The aim is to locate the pressure for which the volume per atom of CuCl (zinc blende) comes to 20.7 Å³ within 0.1 Å³, using PBE in the unnamed code. The calculations can only be done at -2, -1, 0, 0.3, 0.7, 1.5, 3, 5, 7.5 and 10 GPa, not at values in between.

At 0 GPa, the first result is 19.9 Å³. Because pressure lowers the volume per atom, a result that is too low points toward −2 GPa. Running that setting gives 20.9 Å³. The target is bracketed by the runs at −2 GPa and 0 GPa. Trying −1 GPa, which lies between the two, gives 20.4 Å³. The target of 20.7 Å³ lies between the results for −2 GPa and −1 GPa, which are neighbouring settings, but neither result is within the tolerance. The closest is −2 GPa at 20.9 Å³, and a straight line between the two results would reach the target at about −1.60 GPa.

To keep track of everything, I have put all the runs in one table, in the order they were done.

| pressure (GPa) | volume per atom (Å³) |
|---|---|
| 0 | 19.9 |
| −2 | 20.9 |
| −1 | 20.4 |